### A target density of states near the Fermi level among crystals that contain arsenic

Among 8 crystals that contain arsenic, we look for one with a density of states near the Fermi level of 0.349 states/eV per atom ± 0.009 states/eV per atom. Candidates are calculated one by one with PBE+SOC in GPAW. Structures had been relaxed with PBE before these calculations. Already known for every candidate is its mean atomic mass:

| candidate | mean atomic mass (u) |
|---|---|
| In2BAs3 (P3m1) | 78 |
| Ga3InAs2N2 (Pm) | 63 |
| NbSiAs (P4/nmm) | 65 |
| Ta2AsP (Imm2) | 117 |
| CaAlAgAs2 (Pmmm) | 65 |
| Ga2AsN (R3m) | 57 |
| CaAlCuAs2 (Pmmm) | 56 |
| CaLiAlAs2 (Pmmm) | 45 |

In earlier results for crystals that contain arsenic, mean atomic masses and densities of states near the Fermi level mostly move in opposite directions. A higher mean atomic mass thus suggests a lower density of states near the Fermi level. First candidate: NbSiAs, with 0.206 states/eV per atom. The value falls short of the target, so the choice moves to a lower mean atomic mass. CaLiAlAs2 (45 u) gives 0.450 states/eV per atom. A linear estimate puts the target at a mean atomic mass of about 53 u. CaAlCuAs2, at 56 u, is the nearest remaining candidate and gives 0.354 states/eV per atom. After three runs, CaAlCuAs2 meets the target with 0.354 states/eV per atom.